**Finding the biaxial strain in the (0001) plane that gives TiCo6Ge6 (P6/mmm) a target volume per atom**

At which biaxial strain in the (0001) plane does the volume per atom of TiCo6Ge6 (P6/mmm) reach 12.0 Å³, within 0.1 Å³? This is answered here by calculations with PBEsol in GPAW 26.7.0. For reference, the available settings are -4.5, -3, -1.5 and 0 %, and no others.

Starting at 0 %, the calculation gives 12.5 Å³. So far the result is too high, and stretching a crystal usually gives it more volume. The search therefore continues with −3 %, and the value becomes 12.0 Å³. The value of 12.0 Å³ at −3 % is close enough to 12.0 Å³, so the search ends here after two runs.